Search over pressure for the target band gap of CuBiSeO (P4/nmm)

At what pressure does the band gap of CuBiSeO (P4/nmm) reach 0.40 eV, within 0.01 eV? Calculations with PBEsol in VASP 6.6.1 were used to find out. Calculations are available only at the following settings: 0, 2.5, 5, 7.5 and 10 GPa.

The search begins at 0 GPa, which gives 0.29 eV.

The first run sat at one end of the available settings and its value came out too low. That leaves only the settings on one side, so the next run uses 5 GPa, which gives 0.40 eV.

That meets the target within the tolerance, which ends the search after two runs.